### The formation energy of crystals of four elements and the search for a target value

We search 9 crystals of four elements for a formation energy of -0.799 eV/atom, within 0.060 eV/atom, and calculate the formation energy for one candidate at a time with r2SCAN in VASP. From earlier calculations, I already know the mean nearest-neighbour distance of every candidate:

| candidate | structure | mean nearest-neighbour distance (Å) |
|---|---|---|
| ZnCdGe4O10 | Amm2 | 1.86 |
| PdPt2RuSi4 | Pm | 2.42 |
| Al3CoNiPt | Amm2 | 2.50 |
| MgScTaAs | Pmmn | 2.63 |
| GaIn4B3Sb8 | P3m1 | 2.49 |
| NbPbNO2 | P4/mmm | 2.19 |
| Ba2ZrTiO6 | Pmm2 | 2.15 |
| TiWMoSi3 | Amm2 | 2.62 |
| Al2Ga2InSb5 | R3m | 2.68 |

The choice follows a trend from earlier results. In crystals of four elements, the formation energy is mostly higher when the mean nearest-neighbour distance is larger.

The search opens with MgScTaAs, which gives -0.158 eV/atom. To bring the result down, we look for a crystal with a smaller mean nearest-neighbour distance. Al3CoNiPt, at 2.50 Å, gives -0.764 eV/atom. This ends the search: Al3CoNiPt gives -0.764 eV/atom, close enough to the target, after two runs.